G0W0@PBE calculations in VASP, one candidate at a time, are used to find which of 11 crystals that contain tellurium has a minimum direct gap of 4.2 eV to within 0.1 eV. All geometries come from a prior relaxation with PBEsol. Already available for all candidates is the mean atomic mass:

| candidate | structure | mean atomic mass (u) |
|---|---|---|
| TiFeTe | half-Heusler | 77 |
| MgTe | rock salt | 76 |
| Be4Te3Se | P-4m2 | 62 |
| BeCdTeSe | Pmm2 | 82 |
| CaTeO4 | I4_1/a | 39 |
| MgZnTe2 | P3m1 | 86 |
| Zn4Te3Se | P-4m2 | 90 |
| BeTe | wurtzite | 68 |
| Ga2Tl2Te3Se | Fmm2 | 126 |
| Sc2Ni2SnTe | R3m | 76 |
| Al4TeSeS2 | Pm | 47 |

Earlier results for crystals that contain tellurium show that those with a higher mean atomic mass mostly have a smaller minimum direct gap. This guides the choice of the next candidate. First candidate: TiFeTe, minimum direct gap 1.5 eV. Too low. CaTeO4, whose mean atomic mass is 39 u, is lower in mean atomic mass and gives 4.2 eV. The result is close enough to 4.2 eV, and the search ends with this crystal.